## Finding the biaxial strain in the (001) plane that gives FeCo2Pd (I4/mmm) the wanted strain normal to the plane

Calculations with LAMMPS 22 Jul 2025 at the EAM level are employed to determine the biaxial strain in the (001) plane at which the strain normal to the plane of FeCo2Pd (I4/mmm) equals 3.91 % within 0.40 %. Calculations are available only at -2.4, -1.2, +1.2 and +2.4 %, so the answer has to be drawn from these settings.

The opening run is made at +2.4 % and returns -4.36 %. The result so far was too low, and since a crystal that is stretched in a plane usually gets thinner across it, the next run used +1.2 %, which gave -2.06 %. A linear estimate based on the two latest runs gives roughly -1.9 %, and the calculation at the closest available setting, -2.4 %, returns 3.64 %. The result is therefore close enough to the target, and the search concluded after three runs.

The following table gathers all of the runs just described, kept in their original sequence.

```
strain (%)  normal strain (%)
2.4                     -4.36
1.2                     -2.06
-2.4                     3.64
```